The question here is which pressure sets the maximum atomic spin moment of FeNi5 (P-3m1) to 2.50 μB, within 0.01 μB, and we answer it with PBEsol calculations in FLEUR. We use crystal structures that were relaxed beforehand with PBE. Calculations are possible at 0, 2, 4, 6 and 8 GPa and at no intermediate or further settings.

Our first run uses 0 GPa and returns 2.54 μB.

A first result above the target at the outermost setting leaves only one direction open. The search therefore turns to 2 GPa and finds 2.52 μB.

A straight line through the two latest results crosses the target near 4.0 GPa. We therefore calculate at 4 GPa, the nearest setting, and get 2.50 μB.

The value falls within the tolerance, and the search concludes here.